This search looks for the biaxial strain in its plane that brings the minimum optical phonon frequency of SnS (single layer) to 45.31 cm⁻¹ within 0.20 cm⁻¹, using VASP with LDA. Only the following settings are available for runs: -1.5, 0, +1.5 and +3 %.

Our first setting is 0 %, which gives 44.82 cm⁻¹. Too low so far. A second run at -1.5 % will show which direction to take, and it gives 38.90 cm⁻¹.

We reverse the direction of the search and run at +1.5 %. There the value is 45.37 cm⁻¹. This meets the target within the tolerance. The search took three runs in total.

The table below lists every run described above, in the order they were carried out.

| strain (%) | min. optical phonon at Γ (cm⁻¹) |
|---|---|
| 0 | 44.82 |
| -1.5 | 38.90 |
| 1.5 | 45.37 |